We seek the share of P replaced by As at which InP (zinc blende) attains a lattice parameter a of 5.965 Å, within 0.010 Å, using PBE calculations in VASP. Calculations are, however, available only at 0, 25, 50, 75 and 100 %, so the answer must be drawn from these settings alone.

At 75 %, the calculation yields 6.133 Å.

The result lies above the target, but one run cannot indicate the direction to move. A second run at 50 % gives 6.075 Å.

A straight line through the last two runs reaches the target at about 3 %. The nearest available setting is 0 %, which gives 5.959 Å.

With the target met to within the tolerance, nothing further is required.

All the runs discussed in this section are collected below, in order of execution.

| share replaced (%) | a (Å) |
|---|---|
| 75 | 6.133 |
| 50 | 6.075 |
| 0 | 5.959 |